The aim here is to find, among 8 crystals that contain yttrium, one with an effective electron mass of 0.39 mₑ to within 0.01 mₑ. Each candidate gets its own SCAN calculation in GPAW 26.7.0, one after the other. For the geometry, we relied on structures relaxed earlier with r2SCAN.

For each candidate, the band gap is known from calculations done before. The values are:

```
candidate	structure	band gap (eV)
YGaN2	P3m1	1.19
YAlO3	cubic perovskite	3.39
YScIn2N4	P4mm	1.02
YScBN3	Imm2	1.09
Y2ScAlO6	P4/mmm	2.91
LuYO3	P6_3/mmc	3.45
YScGaN3	Imm2	1.35
YScInN3	Imm2	1.63
```

For crystals that contain yttrium, past results suggest that a larger effective electron mass usually comes with a larger band gap. We pick candidates with that in mind. We began with YScIn2N4, whose effective electron mass comes out at 0.35 mₑ. That is too low, so we moved to a crystal with a larger band gap: YScInN3, at 1.63 eV. It gives 0.43 mₑ. A straight line through the last two results puts the target at a band gap of about 1.33 eV. Of the candidates left, YScGaN3 comes closest, with 1.35 eV, and it gives 0.39 mₑ. This crystal meets the target of 0.39 mₑ, which completes the search.